**Finding a crystal with a given mean nearest-neighbour distance among crystals that contain vanadium**

It was to be found which of 14 crystals that contain vanadium reaches a mean nearest-neighbour distance of 2.047 Å, within 0.030 Å. For this, the candidates were calculated one at a time with PBEsol, using the unnamed code.

The mean atomic mass is already known for every candidate and is listed below:

<table>
<tr><th>candidate</th><th>mean atomic mass (u)</th></tr>
<tr><td>Ti3VCN3 (P4mm)</td><td>31</td></tr>
<tr><td>Hf2TiVO8 (C222)</td><td>49</td></tr>
<tr><td>Zr2VN3 (I4/mmm)</td><td>46</td></tr>
<tr><td>VSi2 (Fddd)</td><td>36</td></tr>
<tr><td>V2Zn5In (C222)</td><td>68</td></tr>
<tr><td>V7Ru (I4/mmm)</td><td>57</td></tr>
<tr><td>Cs3VCr2F12 (Amm2)</td><td>43</td></tr>
<tr><td>Li2VAlO4 (Pmmn)</td><td>19</td></tr>
<tr><td>Li2VO2F (C2/m)</td><td>19</td></tr>
<tr><td>Ta2V2C3N (Fmm2)</td><td>64</td></tr>
<tr><td>VGe (P2_13)</td><td>62</td></tr>
<tr><td>Ta5V5N12 (P321)</td><td>60</td></tr>
<tr><td>SrVPb2 (I4/mmm)</td><td>138</td></tr>
<tr><td>TaVS5 (Pm)</td><td>56</td></tr>
</table>

The candidates were chosen with the help of earlier results for crystals that contain vanadium, in which a higher mean atomic mass mostly goes together with a larger mean nearest-neighbour distance.

For Li2VAlO4, the first candidate, the mean nearest-neighbour distance came out as 1.866 Å. Too low a result was obtained, and the next candidate, VSi2, was picked for its higher mean atomic mass of 36 u. Its result is 2.454 Å. The result exceeded the target, and Ti3VCN3, whose mean atomic mass was 31 u, was chosen for its lower mean atomic mass. It gave 2.061 Å. This crystal is therefore the one that was looked for, and the search was ended there.